The question addressed here is which strain along [001] under uniaxial stress gives Si3Ge2 (Imm2) a volume per atom of 20.971 Å³, with a tolerance of 0.007 Å³. The answer is obtained from PBEsol calculations in VASP. Calculations are available only at the following settings: -0.5, 0, +0.5 and +1 %.

A first calculation is carried out at +1 %. It gives 21.109 Å³. The present value is too high. As stretching a crystal usually gives it more volume, the appropriate next setting is 0 %. The calculation at this setting gives 21.012 Å³.

Fitting a straight line to the two most recent runs gives an estimate of about -0.42 %. The nearest setting that can be used is -0.5 %, where the result is 20.967 Å³. The result matches the target within the tolerance, and the workflow stops after three runs.